## Searching films with (100) faces for a target ionisation energy

Using PBEsol in the unnamed code, we calculate the ionisation energy of 12 films with (100) faces one by one until one reaches 5.28 eV, within 0.10 eV.

The following table collects the band gap of the candidates from earlier calculations.

```
candidate          crystal structure    film  band gap (eV)
Sr2ZnCu2S2O2(100)             I4/mmm   4.0 Å           0.20
FeAsSe(100)                   P2_1/c  10.7 Å           0.19
ThGeO4(100)                 I4_1/amd  10.9 Å           3.64
AlIn2Cu3O6(100)                 C2/m   5.1 Å           1.07
Sc2SeS2(100)                   I-4m2   7.6 Å           0.41
HfTiO4(100)                     C2/m  12.1 Å           3.50
Zn2CdTe3(100)                  I-4m2  11.0 Å           1.49
Cd2SeS(100)                   P4/nmm   8.0 Å           0.69
YSc2InN4(100)                  I-4m2   9.3 Å           0.99
TaZn2N3(100)                  Cmc2_1  14.6 Å           2.12
K2Na3Cl5(100)                 I4/mmm   8.4 Å           4.35
Cd6TeS5(100)                      C2   6.3 Å           1.50
```

To choose among the candidates, we use what earlier results for films with (100) faces show: a larger band gap mostly comes with a higher ionisation energy.

The first candidate is FeAsSe(100), with an ionisation energy of 4.91 eV.

Since the result lies below the target, we turn to a crystal with a larger band gap. This is Cd2SeS(100), at 0.69 eV, and it gives 5.32 eV.

That is within the tolerance of the target, and this crystal is the one we wanted.